### Searching among crystals that contain silicon for a given estimated Vickers hardness

Among 10 crystals that contain silicon, which reaches an estimated Vickers hardness of 5.4 GPa to within 0.2 GPa? UPET calculations with PET-OMAD-S, one candidate at a time, will tell.

Earlier calculations give the following volumes per atom for the candidates.

```
candidate	volume per atom (Å³)
SiGeSnN4 (I2_12_12_1)	11.84
Si7Ge (R3m)	20.32
Si11Ge (Pmm2)	20.23
SiGe4Sn3 (P-43m)	26.51
Si7Ge2C (Cm)	18.03
Si3Ge11 (Cm)	22.08
Si8GeSn3 (C2)	23.42
Si3C (P-3m1)	14.52
Si8GeC7 (Pm)	11.39
SiGe10Sn (Pm)	23.43
```

In earlier results for crystals that contain silicon, volumes per atom and estimated Vickers hardnesses mostly move in opposite directions: a larger volume per atom, a lower estimated Vickers hardness. The selection follows this trend.

First run: SiGe4Sn3, giving 3.7 GPa. Too low, so next comes a crystal with a smaller volume per atom: SiGe10Sn, at 23.43 Å³. It gives 5.4 GPa. This crystal matches the target value 5.4 GPa, so the search stops after two runs.